The question is at which pressure the mean nearest-neighbour distance of CdPbTeSe (R3m) reaches 2.92 Å, within 0.01 Å. We answer it with r2SCAN calculations in VASP. For this question, the choice is limited to 0, 1.5, 3, 4.5 and 6 GPa, since those are the only settings at which runs are possible.

A first calculation at 0 GPa returns 2.99 Å. The current value is too high, and pressure usually brings the atoms closer together. This points to 3 GPa as the next setting. The run gives 2.94 Å. Fitting a straight line to the last two runs gives about 4.2 GPa. The nearest available setting, 4.5 GPa, yields 2.92 Å. This is acceptably close to the target of 2.92 Å, so the search is complete.